Among 8 crystals that contain lithium, one with a basal-plane Drude plasma energy of 4.0 eV, within 0.1 eV, is sought. The basal-plane Drude plasma energy is calculated for one candidate at a time at the PBEsol level with the unnamed plane-wave code. Below, the candidates are given with the volume per atom known from earlier calculations.

| candidate | structure | volume per atom (Å³) |
|---|---|---|
| LiTiTe2 | P-3m1 | 22.29 |
| LiAgGe | P6_3/mmc | 16.35 |
| Li3In2 | R-3m | 18.42 |
| Li2F | CdI2 type | 11.87 |
| LiAlGe | I4_1md | 20.34 |
| LiGaAs | P6_3/mmc | 16.85 |
| LiAg | WC type | 15.77 |
| LiZnGe | P6_3mc | 15.82 |

In previous results for crystals that contain lithium, the volume per atom and the basal-plane Drude plasma energy tend to move in opposite directions, so a larger volume per atom is taken to indicate a lower basal-plane Drude plasma energy when candidates are selected.

A value of 5.8 eV is obtained for LiAgGe, the first candidate. A larger volume per atom is sought next because the value is too high, and LiAlGe, with a volume per atom of 20.34 Å³, gives 5.2 eV. Since this result is too high, a crystal with a larger volume per atom is selected next: LiTiTe2, with 22.29 Å³, which gives 3.2 eV. The wanted crystal could not be located among the candidates examined. It is inferred from the results and the governing rule that its volume per atom lies between 20.34 Å³ and 22.29 Å³, a range in which no untried candidate is found. Across the three runs performed, the closest value, 3.2 eV, was computed for LiTiTe2.